# Matching a chosen gap between filled and empty levels within antimony-doped crystals that contain phosphorus

Aim: among 10 antimony-doped crystals that contain phosphorus, find one with a gap between filled and empty levels of 0.7 eV, within 0.1 eV. Candidates are calculated one by one with PBEsol in VASP. The table lists the change in volume per atom for each candidate, taken from earlier calculations.

```
candidate   crystal structure                      defect  change in volume (%)
TiPN3                    Amm2  Sb-doped, cell of 30 atoms                 1.367
CdSnP2                  I-42d  Sb-doped, cell of 32 atoms                 0.828
FePI                   Pmn2_1  Sb-doped, cell of 24 atoms                 3.379
Al5GaAs2P4                 Cm  Sb-doped, cell of 36 atoms                 2.039
Al4AsP3                   R3m  Sb-doped, cell of 32 atoms                 1.632
Ga2AsP                    R3m  Sb-doped, cell of 28 atoms                 1.827
CdP2                   Pna2_1  Sb-doped, cell of 24 atoms                 3.086
Ag3PS4                 Pmn2_1  Sb-doped, cell of 32 atoms                 0.932
Al3Ga3P2N4                 Cm  Sb-doped, cell of 36 atoms                 2.054
Al5AsP4                 I-4m2  Sb-doped, cell of 30 atoms                 2.418
```

Earlier results suggest a rule for antimony-doped crystals that contain phosphorus. Those with a larger change in volume per atom mostly show a larger gap between filled and empty levels, and the next candidate is picked accordingly. Starting with Sb-doped Al5GaAs2P4, the result is 1.3 eV. That is too high, so next comes a crystal with a smaller change in volume per atom: Sb-doped TiPN3, at 1.367 %. It gives 0.0 eV. Joining the last two points with a straight line gives a change in volume per atom near 1.729 %. Sb-doped Al4AsP3, with 1.632 %, is nearest among the rest and gives 0.7 eV. This crystal is the one sought. The search is complete after three runs.